AlBiO3 (R3c): adjusting the shear strain between [0001] and [1-100] to set the minimum direct gap

The task is to find the shear strain between [0001] and [1-100] that gives AlBiO3 (R3c) a minimum direct gap of 2.99 eV within 0.01 eV. Each run is a PBE calculation in GPAW 26.7.0. The set of possible settings is fixed: 0, +1.8, +3.6 and +5.4 %.

At +1.8 %, the first calculation gives 2.96 eV. Too low, and one result says nothing about the direction. The next run, at +3.6 %, gives 2.92 eV. Linearly, the last two runs point to about +0.4 %. The nearest setting is 0 %, and the calculation there gives 3.00 eV. That meets the target within the tolerance, and the search ends there.